Which of these 11 crystals of space group Imm2 has a formation energy of −2.904 eV/atom, within 0.100 eV/atom? The formation energy is calculated with r2SCAN in VASP, one candidate at a time. To guide the choice, the mean atomic mass is known for all candidates:

| candidate | mean atomic mass (u) |
|---|---|
| Al3SbAsP | 51.43 |
| Zn2HgSe2S | 86.89 |
| Sr2CdWO6 | 56.75 |
| MgSiO3 | 20.08 |
| TiAu7Pt | 180.19 |
| In5Sb2P3 | 91.05 |
| Zn2SiH2O5 | 24.09 |
| CoNi3RuSi10 | 41.13 |
| Sc2Al2Ga2InN7 | 35.44 |
| Au3Sn | 177.41 |
| Si2Sn | 58.29 |

Earlier results for crystals of space group Imm2 show that those with a higher mean atomic mass mostly have a higher formation energy, which helps guide the choice.

The search starts with Zn2SiH2O5, which gives −1.906 eV/atom. To bring the value down, a crystal with a lower mean atomic mass is needed. MgSiO3, with a mean atomic mass of 20.08 u, gives −2.864 eV/atom. So this is the crystal in question, and the search stops after two runs.